Among 11 films that contain germanium, which one reaches a band gap of 1.16 eV within 0.09 eV? The band gap is calculated for a single candidate at a time, using PBE in the unnamed code.

Earlier calculations provide the mean nearest-neighbour distance of every candidate. We collect them in the following table.

| candidate | crystal structure | film | mean nearest-neighbour distance (Å) |
|---|---|---|---|
| GeBi2(11-20) | – | 14 Å, Ge at the surface | 2.8001 |
| CaMgGe(110) | half-Heusler | 19.2 Å | 2.8866 |
| GeO2(110) | rutile | 9.5 Å | 1.8706 |
| GePb4C3(11-20) | P3m1 | 3.9 Å | 2.2667 |
| BaLi2GeS4(100) | I-42m | 10.0 Å | 2.4087 |
| SiGeO4(010) | P2_1/c | 6.6 Å | 1.7724 |
| Ag4GeCS6(010) | Cm | 11.8 Å | 2.1424 |
| GePb2(100) | I-4m2 | 4.7 Å | 2.9723 |
| CaLaCu4Ge4(010) | C2/m | 4.2 Å | 2.5438 |
| ZrCo6Ge6(10-11) | P6/mmm | 7.6 Å | 2.4194 |
| VNi2Pd2Si2Ge(010) | – | 12 Å, V at the surface | 2.3894 |

For films that contain germanium, earlier results suggest that the band gap is mostly smaller where the mean nearest-neighbour distance is larger. We let this guide the search.

1. We start with Ag4GeCS6(010), which gives 0.72 eV.
2. Too low, so we move to a smaller mean nearest-neighbour distance and try GeO2(110) (1.8706 Å). Its result is 1.20 eV.

With this result inside the tolerance, the search has found its crystal after two runs.